For LiVMnO4 (Cmcm), the question is which share of O replaced by N brings the gap between filled and empty levels to 1.373 eV, within 0.070 eV. Runs with r2SCAN in VASP 6.6.1 settle it. For this question the available settings are 0, 4.17, 6.25 and 12.5 %, and the answer must be drawn from among them.

The search starts at 4.17 %, where the calculation gives 0.385 eV. The result falls short of the target. One run cannot show the direction, so we try 6.25 % as well and obtain 0.202 eV. The last step went the wrong way, so the next run is made on the other side, at 0 %. It gives 1.343 eV. This lies within the tolerance of the target, so the search ends after three runs.